**Finding a crystal with a given net spin moment per atom among crystals of space group Pmmm that contain gold**

We are looking for a net spin moment per atom of 0.359 μB, within 0.070 μB, among 9 crystals of space group Pmmm that contain gold. The net spin moment per atom is calculated for one crystal at a time, with PBE in VASP 6.6.1.

For each candidate, the volume per atom is known from earlier calculations and is shown in the table.

```
candidate   volume per atom (Å³)
ZnFe9Au2                    13.2
V7GaFe2Au2                  13.8
V8MnAlAu2                   14.2
Fe2Co3Au3                   13.9
Mn2AuPd                     15.2
Fe2CoAu                     13.3
V9AlAu2                     14.2
Fe4Co2AgAu                  13.3
V8CrAlAu2                   14.1
```

This trend holds for crystals of space group Pmmm that contain gold in earlier results: a larger volume per atom mostly comes with a smaller net spin moment per atom. It helps us decide which candidate to try.

The first candidate is ZnFe9Au2. Its net spin moment per atom comes out as 1.967 μB.

Since the result exceeds the target, the next candidate has a larger volume per atom. This is V8MnAlAu2 (14.2 Å³), which gives 0.361 μB.

The result is close enough, so the search can stop here with this crystal.